## Finding the strain along [001] under uniaxial stress that gives NaSi (C2/c) a chosen effective hole mass

This search uses PBEsol in SIESTA 5.4.2 to find the strain along [001] under uniaxial stress at which NaSi (C2/c) reaches an effective hole mass of 0.61 mₑ within 0.01 mₑ. The available settings are -2, -1, 0, +1 and +2 %. Any answer therefore has to be one of these values.

To start, we try -1 %, which gives 0.63 mₑ.

That is higher than we want. One run alone does not show which way the setting should change, so a second run follows at +1 %, giving 0.58 mₑ.

The last two runs define a straight line, and it meets the target at about -0.2 %. Since 0 % is the nearest setting we can use, we run there and find 0.61 mₑ.

This result meets the target within the tolerance, so we stopped the search at this point.